Search over strain along [001] under uniaxial stress for a target transverse strain in SrZrTiPbO6 (P4mm)

At which strain along [001] under uniaxial stress does the transverse strain of SrZrTiPbO6 (P4mm) reach 0.39 %, within 0.08 %? Calculations with MACE-MPA-0 in MACE answer this. Sampling is restricted to -3, -1.5, +1.5 and +3 %, with nothing in between.

The search begins at −3 %, with a result of 0.88 %. The value so far is too high. Since a crystal that is stretched in one direction usually shrinks across it, the next run moves to +1.5 %, which gives −0.41 %. From the last two results, a straight line suggests roughly −1.3 %. The nearest choice is −1.5 %, which gives 0.43 %. This falls within the tolerance, so the search for 0.39 % ends with three runs.

The table gives every run in order of execution.

```json
[
  {"strain (%)": -3, "transverse strain (%)": 0.88},
  {"strain (%)": 1.5, "transverse strain (%)": -0.41},
  {"strain (%)": -1.5, "transverse strain (%)": 0.43}
]
```